Which of 14 crystals that contain phosphorus has an effective electron mass of 0.092 mₑ, within 0.010 mₑ? The effective electron mass is calculated for one candidate at a time, with PBE in the unnamed code. Earlier calculations give the band gap of each candidate. The table lists them.

| candidate | structure | band gap (eV) |
|---|---|---|
| InP | I-4m2 | 0.40 |
| Al2AsP | C2 | 1.44 |
| Al7As6P | R3m | 1.45 |
| GaIn2P3 | Cm | 0.66 |
| AlGaAsP | R3m | 1.07 |
| Cd2P2O7 | C2/m | 2.90 |
| B3P2N | Cmc2_1 | 1.70 |
| Li4Zn4As3P | P-43m | 0.76 |
| AlGa3In2P6 | P3m1 | 0.67 |
| AlPO4 | P3_121 | 5.61 |
| Al2In4As5P | P1 | 0.35 |
| Ga5InP6 | Cm | 1.11 |
| ZnSiP2 | I-42d | 1.35 |
| Al5Sb2As2P | Cm | 1.00 |

A rule from earlier results applies to crystals that contain phosphorus. Those with a larger band gap mostly have a larger effective electron mass. So the band gap guides the choice. For InP, the first candidate, the calculation gives 0.036 mₑ. This falls short. A larger band gap should help, so Li4Zn4As3P is tried. Its band gap is 0.76 eV, its result 0.065 mₑ. A straight line through the last two results puts the target at a band gap of about 1.10 eV. Of those left, Ga5InP6 comes nearest, at 1.11 eV. It gives 0.095 mₑ. That is close enough to 0.092 mₑ. The search ends after three runs.